For YInAg4 (F-43m), we look for the share of Ag replaced by Au giving a density of states near the Fermi level of 0.184 states/eV per atom, accepting results within 0.005 states/eV per atom. The calculations use LDA in VASP. The permitted settings are fixed at 0, 25, 50, 75 and 100 %, and no other values can be requested.

The search begins with a run at 25 %. The result is 0.161 states/eV per atom.

The result falls short of the target. To establish the direction, a further run is made at 75 %, returning 0.210 states/eV per atom.

The last two runs, joined by a straight line, point to about 48 %. Running at the nearest available setting, 50 %, gives 0.181 states/eV per atom.

As this falls within the tolerance, the search is complete after three runs.